Calculations with MACE-MPA-0+D3(BJ) in MACE 0.3.16, one candidate at a time, should find which of 14 crystals of space group P6_3mc that contain oxygen has a formation energy of -0.560 eV/atom within 0.070 eV/atom.

The table below lists the mean atomic mass of each candidate, which is already known:

```
candidate,mean atomic mass (u)
YScCO,40.5
TiSiO4,23.3
SnSiO4,35.1
PtO2,75.7
TiSnO4,38.4
YGaCO,46.7
YInCO,57.9
TiGeO4,30.7
YAlCO,36.0
ZnCdO2,52.4
MgZn2O3,33.8
TiCO4,20.6
HfSiO4,45.1
SiGeO4,27.5
```

Among crystals of space group P6_3mc that contain oxygen, a higher mean atomic mass mostly goes with a higher formation energy, as earlier results show. The search uses this to choose its candidates. The first candidate, MgZn2O3, gives -1.998 eV/atom. This is too low, so the next candidate has a higher mean atomic mass: YInCO, with 57.9 u. It gives -1.210 eV/atom. Too low, so we pick a crystal with a higher mean atomic mass, namely PtO2 at 75.7 u. It yields -0.592 eV/atom. With this result, the search has found the crystal it needs.